For HfTiTa2Nb2C6 (P3m1) I wanted the strain along [0001] under uniaxial stress at which the volume per atom reaches 11.138 Å³, within 0.010 Å³. I searched for it with PBEsol calculations in VASP 6.6.1. Runs can be done at -1.2, 0, +1.2 and +2.4 % and at no other setting.

My first run was at 0 %. It gave 11.002 Å³. The current value is too low. Stretching a crystal usually gives it more volume, so I chose +1.2 % as the next setting. It gave 11.069 Å³.

Following a straight line through the last two runs leads to about +2.4 %. The nearest available setting, +2.4 %, gave 11.139 Å³. Since this lies within the tolerance, no further runs were needed. The search took three runs in total.